### Finding the strain along [100] under uniaxial stress that gives ZrS2 (Pca2_1) its target uniaxial stress

This memo tracks a search: for ZrS2 (Pca2_1), what strain along [100] under uniaxial stress brings the uniaxial stress to -1.615 GPa within 0.200 GPa? Each run uses r2SCAN in the unnamed plane-wave code. The choice is restricted to the settings we can actually run, which are -1.5, -0.75, +0.75 and +1.5 %.

We start at +0.75 % and get 1.129 GPa.

So far the result is too high. We know that more stretching needs more tensile stress, so that points to -1.5 % as the next setting. It gives -2.360 GPa.

A straight line through the last two runs reaches the target at about -1.02 %. The nearest available setting is -0.75 %, which gives -1.177 GPa.

The search ends without a match. -1.5 % and -0.75 % are neighbouring settings whose results bracket -1.615 GPa, yet both miss the tolerance. Best available: -0.75 %, with -1.177 GPa. Interpolating linearly between them gives about -1.03 %.